The task is to find, among 10 crystals of three elements, a crystal whose effective hole mass is 0.56 mₑ, within 0.03 mₑ. Each candidate is calculated in turn with MS2 as implemented in VASP 6.6.1. Prior to these calculations, the structures were relaxed with PBE+D3(BJ).

The table below lists the band gap of the candidates, as obtained in earlier calculations.

```
candidate  structure  band gap (eV)
Hf3SeS5         P31m            0.9
ZrTiI8            P2            1.3
W2TeSe3         P3m1            0.8
Mo2Se3S        P-6m2            0.5
As2Te2Se        R-3m            0.3
ZnPbSe2          R3m            0.8
GeSn2Se6         R-3            0.4
LuAlO3          P3m1            3.3
YAlO3           P3m1            3.1
WMoS4          P-6m2            0.9
```

In crystals of three elements, as earlier results show, those with a larger band gap mostly also have a larger effective hole mass. The search is directed accordingly.

1. For LuAlO3, the first candidate, the effective hole mass comes out as 1.26 mₑ.
2. The value exceeds the target, so we turn to a smaller band gap and calculate ZrTiI8 (1.3 eV), which yields 0.59 mₑ.

No further crystals need to be examined, since this one meets the target within the tolerance.